The task: find the pressure at which CrB2 (P6/mmm) has a density of 5.74 g/cm³, within 0.02 g/cm³. We calculate with MACE-MPA-0 in MACE 0.3.16. We restrict the search to 0, 4, 8 and 16 GPa, since these are the only settings at which a run is possible.

Our first setting is 0 GPa. It gives 5.42 g/cm³. The value so far is too low. Since pressure raises the density, we move to 4 GPa, which gives 5.50 g/cm³.

The last two runs, joined by a straight line, put the target at about 16.0 GPa. We take 16 GPa as the nearest setting and find 5.73 g/cm³. This is within the tolerance, so the search stops here.